Picking from crystals that contain nitrogen by density

Goal: which of 13 crystals that contain nitrogen has a density of 5.40 g/cm³, within 0.30 g/cm³? Density calculated one candidate at a time, with PW91 in GPAW 26.7.0.

Mean atomic mass for all candidates, known beforehand:

```
candidate,structure,mean atomic mass (u)
TaN,WC type,97
InN,wurtzite,64
MgSnN2,I-42d,43
GaAlN2,P-4m2,31
ScInN2,R-3m,47
InAlN2,P-4m2,42
In3As2N,Imm2,85
GaAlN2,P4/mmm,31
AlGa2N3,P3m1,35
GaInN2,P4/mmm,53
ZrCdN2,R-3m,58
HfNbCN,P3m1,74
TaNbN2,Imm2,75
```

We pick using a trend seen before in crystals that contain nitrogen. Those with a higher mean atomic mass mostly have a higher density. The trend is not assumed beyond crystals that contain nitrogen. HfNbCN first. Result: 10.71 g/cm³. Too high. Next comes AlGa2N3, whose mean atomic mass is lower at 35 u. Its result is 4.96 g/cm³. Linear estimate: mean atomic mass near 38 u. Nearest remaining candidate is InAlN2, at 42 u. Got 5.39 g/cm³. This is the one. We stop here.